One of 10 crystals that contain hafnium is to be identified whose formation energy comes to −0.54 eV/atom, within 0.09 eV/atom. The candidates are calculated in turn with MACE-MPA-0 in MACE. Values of the mean nearest-neighbour distance are available for every candidate from prior calculations. They are given in the table.

```
candidate            mean nearest-neighbour distance (Å)
ZrHfVN3 (Imm2)                                    2.0119
HfFeNi (Imma)                                     2.5817
Mg4ZrHfO8 (C2/m)                                  2.0531
HfTiMo2CN3 (P3m1)                                 2.1754
HfTaNbC3 (P3m1)                                   2.2523
HfCd2Cu4SnS8 (Amm2)                               2.3750
MgHf2CdFe4Re4 (P1)                                2.6469
Hf2TiPb3O9 (P4/mmm)                               2.1890
HfTiC (R3m)                                       2.1755
HfTiVN3 (P3m1)                                    2.1320
```

Among crystals that contain hafnium, a larger mean nearest-neighbour distance has mostly gone with a higher formation energy in earlier results, and the choice is made accordingly.

The first candidate is Mg4ZrHfO8, whose formation energy comes out as −3.12 eV/atom. Being below the target, the result points to a crystal with a larger mean nearest-neighbour distance. For HfFeNi, with 2.5817 Å, the calculation gives −0.38 eV/atom. This is too high, so a crystal with a smaller mean nearest-neighbour distance is taken next: HfCd2Cu4SnS8, with a mean nearest-neighbour distance of 2.3750 Å. It gives −0.59 eV/atom. This is the crystal that was looked for, and the search stops here.